The target is a shortest interatomic distance of 1.913 Å for Ga2O3 (corundum), with a tolerance of 0.001 Å. The setting varied is uniaxial strain along y, and each point is calculated with r2SCAN in the unnamed code. Runs are restricted to -1.41, -1.12, 0 and +2.27 %, with no intermediate settings possible.

A first calculation at 0 % returns 1.925 Å. Because stretching a crystal usually moves its atoms apart, a value that is too high points to -1.41 % as the next setting. That run gives 1.910 Å. The last two runs, joined by a straight line, point to about -1.13 %. At -1.12 %, the nearest setting available, the result is 1.913 Å. This meets the target within the tolerance, which ends the search.